## Finding the biaxial strain in the (0001) plane that gives Zn3CdHgS5 (R3m) a target in-plane stress

The task is to find the biaxial strain in the (0001) plane that gives Zn3CdHgS5 (R3m) an in-plane stress of 0.8 GPa, to within 0.2 GPa. The runs use r2SCAN in VASP. Calculations are available only at the following settings: -1.6, -0.8, +0.8 and +1.6 %.

A first calculation at -0.8 % yields -1.0 GPa.

So far the result is too low. It is known that more stretching needs more tensile stress. The search therefore continues with +0.8 % and obtains 0.9 GPa.

This lies within the tolerance of the target, so the search ends after two runs.